**Finding a crystal with a chosen minimum optical phonon frequency among crystals that contain silicon**

We search 15 crystals that contain silicon for a minimum optical phonon frequency of 167 cm⁻¹, allowing 5 cm⁻¹ either way. One candidate at a time, the minimum optical phonon frequency is calculated with GFN1-xTB in tblite. Earlier calculations give us a starting point: the bulk modulus of each candidate, shown in the table below.

| candidate | structure | bulk modulus (GPa) |
|---|---|---|
| Si3PbC4 | Cm | 175.3 |
| Si3Ge7 | R3m | 73.4 |
| HfSi5N8 | I-4 | 189.1 |
| Si14GeSn | P-42m | 82.7 |
| Si7GeSn4 | Pm | 73.0 |
| Si2PbN4 | Imma | 183.1 |
| Si3Sn | R3m | 73.6 |
| Si2Ge3Sn | Imm2 | 74.8 |
| CoSi | P2_13 | 194.9 |
| Si3Ge2PbC2 | Cmm2 | 105.0 |
| NbSi3C4 | P-4m2 | 169.9 |
| Si4GePbN8 | F-43m | 188.0 |
| Si2Ge5Sn5 | Cm | 65.5 |
| Co2Ni2Si3Ge | Pm | 125.4 |
| Si4PbC5 | Cm | 183.0 |

For crystals that contain silicon, earlier results point to a simple trend: the bulk modulus and the minimum optical phonon frequency tend to rise together, so a higher bulk modulus mostly means a higher minimum optical phonon frequency. That trend guides our choice.

Our first calculation is for Co2Ni2Si3Ge, with a result of 103 cm⁻¹. That is too low, so next we take a crystal with a higher bulk modulus: CoSi, whose bulk modulus is 194.9 GPa. It gives 165 cm⁻¹. The search ends with CoSi, whose result of 165 cm⁻¹ meets the target of 167 cm⁻¹ after two runs.